Which of 11 crystals that contain carbon reaches a shear modulus of 159 GPa? A deviation of up to 5 GPa is accepted. The candidates are calculated one after the other, using PET-OMat-S in UPET.

The following table gives the formation energy of the candidates. These values come from earlier calculations.

\begin{tabular}{lr}
\hline
candidate & formation energy (eV/atom) \\
\hline
Si7Ge4C3 (R3m) & 0.32 \\
Nb3CN (R3m) & -0.70 \\
La4TiAs4C (P-6m2) & -0.72 \\
Si4Ge4SnC (R3m) & 0.30 \\
Ti5C2N3 (P-6m2) & -0.95 \\
Hf2TiC3 (P-3m1) & -0.92 \\
LiScC2 (P4/nmm) & -0.34 \\
ZrHfC2 (P4/mmm) & -0.96 \\
Mn3In2Re3C2 (Pmmm) & 0.17 \\
Hf2TaSiC2 (P3m1) & -0.81 \\
ZrHfSiC (P4/mmm) & -0.39 \\
\hline
\end{tabular}

Earlier results for crystals that contain carbon show a trend. Those with a higher formation energy mostly have a lower shear modulus. This guides the choice of candidates.

1. The first candidate is LiScC2. Its shear modulus comes out as 73 GPa.
2. Too low. The next pick is ZrHfC2, whose formation energy is lower, at -0.96 eV/atom. It gives 161 GPa.

With 161 GPa, ZrHfC2 matches the target of 159 GPa. No further candidates are calculated.